Calculations with PBE in GPAW 26.7.0 serve to determine the biaxial strain in its plane at which Pt4SeS7 (single layer) reaches an effective hole mass of 0.85 mₑ, within 0.02 mₑ. Calculations can be carried out only at the following settings: 0, +0.5, +1 and +2 %.

A first run at 0 % yields 0.77 mₑ. With the first run at the end of the available range and its result too low, all remaining candidates lie on one side. +0.5 % is tried next and gives 0.79 mₑ.

From a linear estimate through the last two runs, the target lies near +2.00 %. The run at +2 %, the closest available, gives 1.08 mₑ. Using a straight line through the last two runs, the estimate is about +0.81 %. The nearest setting, +1 %, yields 0.84 mₑ. The search is complete, since this value is within the tolerance.